## Selecting from point defects in crystals that contain sulfur by defect formation energy

The task is to find a crystal with a defect formation energy of 6.079 eV, within 0.200 eV, among 12 point defects in crystals that contain sulfur. The defect formation energy of each candidate is computed separately with PET-OMAD-S in UPET. Earlier calculations give the following values of maximum shift of a host atom for the candidates.

```
candidate,crystal structure,defect,max. shift of a host atom (Å)
Cd2TeS,P-4m2,"Te interstitial, cell of 33 atoms",1.404
CuS2,Pa-3,"Cu vacancy, cell of 23 atoms",0.067
BaPbSO6,F-43m,"Ba vacancy, cell of 35 atoms",0.480
Pb6SeS5,P-3m1,"Se-on-S antisite (site 2 of 3), cell of 36 atoms",0.066
Cd4SeS3,P-43m,"Se vacancy, cell of 31 atoms",0.622
MgZn2CdS4,Pm,"Mg-on-Zn antisite (site 1 of 2), cell of 32 atoms",0.098
Nb2PdS6,–,"Nb vacancy, sheet, cell of 26 atoms",1.485
Hg2SeS,P-4m2,"Hg vacancy, cell of 31 atoms",0.359
Pb5SeS4,R-3m,"S vacancy (site 1 of 2), cell of 29 atoms",0.112
NbReMoS6,–,"S vacancy (next to 1 Mo and 2 Re), sheet, cell of 26 atoms",0.089
Pd4S,P-42_1c,"S vacancy, cell of 39 atoms",0.290
Cd4TeSe2S,Pm,"Te-on-Se antisite (site 2 of 2), −1% biaxial strain in the (001) plane, cell of 32 atoms",0.149
```

For point defects in crystals that contain sulfur, earlier results indicate that the defect formation energy is mostly higher where the maximum shift of a host atom is larger. The choice of candidates follows this trend. The first run concerns the Te interstitial in Cd2TeS and gives 1.409 eV. This is too low, so a crystal with a larger maximum shift of a host atom is tried next: the Nb vacancy in Nb2PdS6, whose maximum shift of a host atom is 1.485 Å. It gives 6.163 eV. The result meets the target of 6.079 eV, so this is the crystal that was looked for.